## A crystal with a set volume per atom, sought among crystals that contain tungsten

The 10 candidates are crystals that contain tungsten, and the aim is a volume per atom of 12.118 Å³ within 0.300 Å³. Calculations use MACE-MPA-0 in MACE, one candidate per run. The mean atomic mass of each candidate is already known and is listed below.

```json
[
  {"candidate": "ZrWMo2N4", "structure": "P2/m", "mean atomic mass (u)": 65.4},
  {"candidate": "VW3", "structure": "Fm-3m", "mean atomic mass (u)": 150.6},
  {"candidate": "AgW4", "structure": "Fmmm", "mean atomic mass (u)": 168.6},
  {"candidate": "WN2", "structure": "P6_3/mmc", "mean atomic mass (u)": 70.6},
  {"candidate": "TiCr2WC2", "structure": "P4mm", "mean atomic mass (u)": 60.0},
  {"candidate": "CrW3Mo2N6", "structure": "C2/m", "mean atomic mass (u)": 73.3},
  {"candidate": "WSiGe", "structure": "P3_212", "mean atomic mass (u)": 94.9},
  {"candidate": "TiW", "structure": "Cmme", "mean atomic mass (u)": 115.9},
  {"candidate": "TiWC2", "structure": "P-6m2", "mean atomic mass (u)": 63.9},
  {"candidate": "WC", "structure": "P6_3mc", "mean atomic mass (u)": 97.9}
]
```

Earlier results for crystals that contain tungsten show that those with a higher mean atomic mass mostly have a larger volume per atom. This was used to guide the choice.

The search starts with TiCr2WC2, for which a volume per atom of 10.837 Å³ is obtained. Below target, so the next candidate has a higher mean atomic mass: CrW3Mo2N6 at 73.3 u, giving 9.761 Å³. For CrW3Mo2N6, the result went the wrong way, contrary to expectation from the mean atomic mass. Other factors evidently play a part. The search is continued. Since the last value falls short of the target, a candidate with a higher mean atomic mass is chosen. WC (97.9 u) gives 12.073 Å³. With this, a crystal matching the target of 12.118 Å³ is identified. The search ends here.